## On the biaxial strain in the (001) plane required for a given density of SiGeO4 (Pmn2_1)

The question is at which biaxial strain in the (001) plane the density of SiGeO4 (Pmn2_1) reaches 5.085 g/cm³, within 0.006 g/cm³. I approached it with MACE-MPA-0 calculations in MACE 0.3.16. No settings other than 0, +0.8, +1.6 and +2.4 % can be used for the runs.

At +1.6 %, the calculation gives 5.043 g/cm³. Because stretching a crystal usually lowers its density, and the current value is too low, the appropriate next step is 0 %. The run there gives 5.130 g/cm³.

Linearly, the target would be reached at about +0.83 %. The nearest setting available is +0.8 %, and it yields 5.087 g/cm³. With the result inside the tolerance, the search stops at this point.